The task was to find a crystal with a transverse speed of sound of 3.317 km/s, within 0.040 km/s, among 11 crystals that contain niobium. Calculations used SevenNet-l3i5 in SevenNet, one crystal after another. For each candidate, the mean atomic mass was known in advance. The table gives it.

| candidate | mean atomic mass (u) |
|---|---|
| Nb3N2 (R-3m) | 61.35 |
| NbZn2 (cubic Laves) | 74.56 |
| TiTaNb2O8 (Pm) | 45.22 |
| Nb2CrCN2 (Immm) | 46.31 |
| NbGaO4 (P2/c) | 37.77 |
| Nb2As3 (C2/m) | 82.12 |
| TaNbAg2O6 (R-3) | 58.56 |
| Ta5NbFe7 (R3m) | 106.81 |
| TaNbN2 (P321) | 75.47 |
| NbSi2C3 (Imm2) | 30.85 |
| Ba2NbBiO6 (P4/mmm) | 67.25 |

For crystals that contain niobium, earlier data linked mean atomic mass and transverse speed of sound. A higher mean atomic mass mostly came with a lower transverse speed of sound. That guided which candidate we tried.

The search began with Nb2As3, which gave 2.396 km/s. Below the target. A crystal with a lower mean atomic mass was needed. We took NbGaO4 (37.77 u), which gave 3.316 km/s. That was within the tolerance, so this crystal was the one sought. No more crystals were tried.